Our target is a minimum direct gap of 0.493 eV, within 0.030 eV, among 14 crystals that contain indium. The minimum direct gap is calculated one crystal at a time with LDA in GPAW. The structures used here had already been relaxed with r2SCAN+D3(BJ). Here are the candidates with their known mean atomic mass:

| candidate | structure | mean atomic mass (u) |
|---|---|---|
| GaIn5Se6 | Cm | 93 |
| InSe | R3m | 97 |
| In4SeS3 | P1 | 79 |
| InTe | R3m | 121 |
| Ga3InSe4 | Cm | 80 |
| GaInS2 | P6_3mc | 62 |
| In6TeSe2S3 | Cm | 89 |
| In8TeSe6S | Cm | 97 |
| GaInSe2 | P3m1 | 86 |
| In6Te2Se3S | Cm | 101 |
| InCuBr4 | C2/m | 83 |
| GaIn3Se3S | Cm | 85 |
| In2SbI | P6_3mc | 120 |
| GaIn3Se2S2 | Pm | 80 |

We can use a trend from earlier results. For crystals that contain indium, the minimum direct gap is mostly smaller where the mean atomic mass is higher.

First up is InCuBr4, with a minimum direct gap of 0.387 eV.

The value is too low. Going to a lower mean atomic mass, the next candidate is In4SeS3 at 79 u, giving 1.363 eV.

Above the target, so we choose Ga3InSe4, whose mean atomic mass of 80 u is higher, and obtain 0.494 eV.

So this is the crystal we wanted, and the search ends here.